## Matching a wanted volume per atom among crystals of space group C2/m

Which of 13 crystals of space group C2/m has a volume per atom of 10.6 Å³, within 0.8 Å³? To answer this, the candidates are calculated one at a time with PBE in VASP 6.6.1.

The mean atomic mass is already known for all candidates. It is given in the table below.

```
candidate  mean atomic mass (u)
ZrSb4S3                      84
CuH8                          8
Be3CdS2                      34
Li3Cl2                       18
Si3Sn4                       80
SnO                          67
Tl                          204
LiMg2Sn2                     59
ZrTa2C2                      95
Si4S                         29
HfPb2Sb3                    160
MgZr2O3                      42
B4F                          12
```

Earlier work on crystals of space group C2/m gives a rule. A higher mean atomic mass mostly means a larger volume per atom. The search follows this rule.

First, LiMg2Sn2 is calculated. The result is 25.0 Å³.

This is too high. So the next candidate should have a lower mean atomic mass. It is CuH8, with a mean atomic mass of 8 u. It gives 10.2 Å³.

So this crystal meets the target of 10.6 Å³. The search stops.